# The density of crystals that contain titanium: a screening study

Here the question is which of 11 crystals that contain titanium reaches a density of 3.9 g/cm³, give or take 0.2 g/cm³. The density is computed for one candidate at a time, with r2SCAN in VASP 6.6.1. The mean atomic mass of each candidate is already known and is listed below.

```
candidate,structure,mean atomic mass (u)
MgTiN2,I-42d,25.05
BaTi2PbO6,P4/mmm,53.63
Hf4TiC5,Immm,82.19
HfTi2Pb3O9,Pmm2,69.32
TiIrSi2,P2_1/m,74.06
HfTiV2Mo8,Pmm2,91.32
NaScHfTiO6,F-43m,39.03
Ti5TaAl2C4,P3m1,43.52
TiWSi2Ge2,C2,72.19
KLaTi2O6,Amm2,36.97
Mg2TiSiO6,R3,22.06
```

Earlier results for crystals that contain titanium show that those with a higher mean atomic mass mostly have a higher density, and we use this to guide the choice.

1. Starting with Hf4TiC5, we obtain 11.3 g/cm³.
2. The result lies above the target, so we pick Mg2TiSiO6, whose mean atomic mass of 22.06 u is lower. Its result is 3.9 g/cm³.

This meets the target: Mg2TiSiO6 has 3.9 g/cm³, found in two runs.